A hunt through crystals of four elements for a given minimum direct gap

Can one of 13 crystals of four elements reach a minimum direct gap of 0.5 eV? A match within 0.1 eV counts. We test candidates one after another with vdW-DF-C09, run in SIESTA 5.4.2. Earlier calculations supply one number per candidate: its mean nearest-neighbour distance. The table gives these numbers.

| candidate | structure | mean nearest-neighbour distance (Å) |
|---|---|---|
| ZrHf2SnO8 | P1 | 2.0524 |
| Ba2SrHf3O9 | Cmmm | 2.2389 |
| Na2NbSbO6 | R-3 | 2.0565 |
| Ge2As2Te4S | R3m | 2.7998 |
| YSc2In2N5 | I4mm | 2.2701 |
| Hf3PtSe5S3 | P3m1 | 2.5726 |
| MgZnCd2Se4 | Cm | 2.5441 |
| NaCNO | R3m | 1.5200 |
| InBSbP | R3m | 2.2131 |
| CdMoSnO6 | P312 | 1.9955 |
| ZrTi2Pb3O9 | Pmm2 | 2.0487 |
| Y2GaInO6 | P-3m1 | 2.1792 |
| TiSiPb2O6 | P4/mmm | 2.0265 |

Earlier results give a useful hint, at least for crystals of four elements. The mean nearest-neighbour distances and minimum direct gaps mostly move in opposite directions. So a candidate with a larger mean nearest-neighbour distance likely has a smaller minimum direct gap.

For ZrTi2Pb3O9, the first candidate, the minimum direct gap is 2.4 eV.

The result is above the target. We turn to a crystal with a larger mean nearest-neighbour distance: Hf3PtSe5S3, at 2.5726 Å. Its result is 1.1 eV.

That is too high. So the next crystal should have a larger mean nearest-neighbour distance. We pick Ge2As2Te4S, with 2.7998 Å. It gives 0.5 eV.

This crystal is the one that was sought, and the search stops.